Screening sheets that contain tungsten for a target in-plane Young's modulus

This search looks for a crystal with an in-plane Young's modulus of 62.4 N/m, within 3.0 N/m, among 10 sheets that contain tungsten. The in-plane Young's modulus is calculated with PBEsol in the unnamed code, one candidate at a time. For each candidate, the mean nearest-neighbour distance is already known from earlier calculations. The table shows these values.

```json
[
  {"candidate": "ZrWS4", "mean nearest-neighbour distance (Å)": 2.4442},
  {"candidate": "WSe2", "mean nearest-neighbour distance (Å)": 2.5225},
  {"candidate": "WTe2", "mean nearest-neighbour distance (Å)": 2.7113},
  {"candidate": "WO2", "mean nearest-neighbour distance (Å)": 2.0333},
  {"candidate": "W3Te5Se", "mean nearest-neighbour distance (Å)": 2.6290},
  {"candidate": "VWTe4", "mean nearest-neighbour distance (Å)": 2.6699},
  {"candidate": "WS2", "mean nearest-neighbour distance (Å)": 2.3986},
  {"candidate": "NbWSe4", "mean nearest-neighbour distance (Å)": 2.5358},
  {"candidate": "TaWTe3S", "mean nearest-neighbour distance (Å)": 2.5591},
  {"candidate": "NbWTe3S", "mean nearest-neighbour distance (Å)": 2.5568}
]
```

For sheets that contain tungsten, earlier results show a trend. Where the mean nearest-neighbour distance is larger, the in-plane Young's modulus is mostly lower. The choice of candidates follows this trend. The search starts with NbWTe3S. The result is 83.2 N/m. The result lies above the target. The search moves to a larger mean nearest-neighbour distance. The next candidate is VWTe4, with 2.6699 Å. It yields 61.1 N/m. The target of 62.4 N/m is met by this crystal. The search stops after two runs.